This search looked for the share of Ti replaced by Hf at which Ti3Nb2C2N3 (Imm2) had a lattice parameter c of 15.997 Å, within 0.030 Å. All runs used PET-OMat-S in UPET 0.3.1. Runs could be carried out only at 0, 33.3, 66.7 and 100 %.

The search began with a run at 33.3 % and a result of 15.667 Å.
Because the value was too low and one run could not tell the direction, the next run was placed at 66.7 %. It gave 16.010 Å.
That result was close enough to 15.997 Å, so the search stopped after two runs.